Calculations with LDA in VASP 6.6.1 are used to find the share of Co replaced by Fe for which MnCo2Si (Heusler) attains a maximum atomic spin moment of 2.79 μB, to within 0.02 μB. The settings considered here are restricted to 0, 6.25, 12.5 and 25 %.

An initial run is made at 6.25 % and results in 2.82 μB.

The result exceeds the target. A second run, at 25 %, is needed to establish the direction, and it gives 2.64 μB.

The target is bracketed by 6.25 % and 25 %. At 12.5 %, which lies in between, 2.73 μB is obtained.

The search therefore ends without a suitable setting. Although 2.79 μB is bracketed by the results for 6.25 % and 12.5 %, neither is close enough. 6.25 % comes nearest, giving 2.82 μB. By linear interpolation, the target would be reached at about 8.3 %.